Screening films that contain indium by ionisation energy

Calculations with HSE06+D3(BJ) in VASP search 16 films that contain indium for an ionisation energy of 4.87 eV, within 0.10 eV, one candidate at a time. We take the geometries from an earlier relaxation with PBEsol. The following table reports the band gap of each candidate as known from earlier calculations.

| candidate | crystal structure | film | band gap (eV) |
|---|---|---|---|
| GaInSbP(11-20) | R3m | 4.2 Å | 2.107 |
| InSb(110) | zinc blende | 9.2 Å | 1.374 |
| In2S3(0001) | R-3c | 11.7 Å | 1.723 |
| GaInSeS(100) | Pmn2_1 | 5.8 Å | 1.274 |
| In3SbP2(100) | I-4m2 | 4.3 Å | 1.789 |
| Ga3InO6(100) | – | 12 Å, In at the surface | 3.746 |
| Ga3InSbAs3(010) | Cm | 10.4 Å | 1.257 |
| In3Sb2P(010) | Imm2 | 6.7 Å | 0.889 |
| GaInAsP(11-20) | P3m1 | 8.1 Å | 2.115 |
| GaInSb2(11-20) | R3m | 6.7 Å | 0.501 |
| In2B2SbP3(11-20) | – | 7 Å, Sb at the surface | 0.986 |
| InN(11-20) | wurtzite | 7.1 Å | 1.276 |
| InAs(110) | zinc blende | 10.8 Å | 1.329 |
| In2O3(0001) | P3_121 | 9.8 Å | 1.783 |
| Al2In3SbAs4(010) | Cm | 4.3 Å | 2.254 |
| LiInTe2(11-20) | P3m1 | 4.5 Å | 2.962 |

The search draws on a trend among films that contain indium: in earlier results, those with a larger band gap mostly show a higher ionisation energy.

We begin with InAs(110) and obtain 5.24 eV. The value lies above the target, and In2B2SbP3(11-20), with a smaller band gap of 0.986 eV, comes next. The calculation yields 5.03 eV. A linear estimate calls for a band gap of about 0.725 eV. The nearest candidate still untried is In3Sb2P(010), at 0.889 eV, and its result is 5.17 eV. The calculation for In3Sb2P(010) departs from the target instead of approaching it. Other factors besides the band gap clearly play a part, and the search proceeds. To bring the result down, the next candidate is GaInSb2(11-20), whose band gap of 0.501 eV is smaller. It gives 4.92 eV. With this result, the search has found the crystal it looks for.